# A target elastic constant C12 among crystals of space group P4/mmm

Among 16 crystals of space group P4/mmm, which has an elastic constant C12 of 29 GPa? We accept a deviation of 6 GPa. The elastic constant C12 comes from MACE-MPA-0 calculations in MACE 0.3.16, one candidate at a time.

The table below shows the volume per atom of each candidate, as found in earlier calculations.

```
candidate,volume per atom (Å³)
YCd4SbS4,25.738
Ba2LaVCu2O8,13.445
ZnPt5Si,15.409
KLaRu2O6,12.750
TiAlPt2,14.896
MnCuHg2,17.660
Al4NiCu2Pt,13.175
Na3SeS2,20.178
Cr5Mo3,13.367
LiCdH2,12.242
ZrVCN,10.839
Ca2TaAlO6,11.911
NaSb,26.494
Ca2TiSnO6,12.608
NaEuGa6,20.555
HfAl2GeO6,9.982
```

A guide for crystals of space group P4/mmm: when the volume per atom is larger, the elastic constant C12 is mostly lower. Earlier results show this.

First comes ZrVCN, with a result of 214 GPa.

The value is too high. Next comes NaSb, whose volume per atom is larger, at 26.494 Å³. It gives 25 GPa.

This is the crystal we looked for.